Crystals that contain indium: search for a prescribed net spin moment per atom

This section describes a search among 11 crystals that contain indium for one whose net spin moment per atom equals 0.954 μB, within 0.050 μB. Each candidate is calculated individually with PBE in GPAW. The table below lists the previously calculated volume per atom for each of the candidates.

```json
[
  {"candidate": "TiInAs2", "structure": "P3m1", "volume per atom (Å³)": 27.04},
  {"candidate": "NaMn2InSe4", "structure": "I-42m", "volume per atom (Å³)": 27.70},
  {"candidate": "Mn6GaInC2", "structure": "P4/mmm", "volume per atom (Å³)": 11.72},
  {"candidate": "Co3InN", "structure": "Pm-3m", "volume per atom (Å³)": 11.44},
  {"candidate": "Mn3InC", "structure": "Pm-3m", "volume per atom (Å³)": 12.27},
  {"candidate": "VIn2CS", "structure": "P-6m2", "volume per atom (Å³)": 19.49},
  {"candidate": "NaMn2InTe4", "structure": "I-42m", "volume per atom (Å³)": 34.44},
  {"candidate": "InFeAgPd", "structure": "F-43m", "volume per atom (Å³)": 16.74},
  {"candidate": "In2FeS4", "structure": "spinel", "volume per atom (Å³)": 21.66},
  {"candidate": "InFeCo2", "structure": "P4/mmm", "volume per atom (Å³)": 13.42},
  {"candidate": "Sc3InFe2S8", "structure": "R-3m", "volume per atom (Å³)": 20.94}
]
```

In earlier results for crystals that contain indium, those with a larger volume per atom have mostly shown a smaller net spin moment per atom. The search makes use of this relation when selecting candidates.

1. The first calculation is carried out for NaMn2InSe4 and yields a net spin moment per atom of 0.000 μB.
2. Being below the target, this result points to a crystal with a smaller volume per atom. Mn6GaInC2, whose volume per atom is 11.72 Å³, gives 0.957 μB.

This crystal meets the criterion, and no further candidates need to be examined.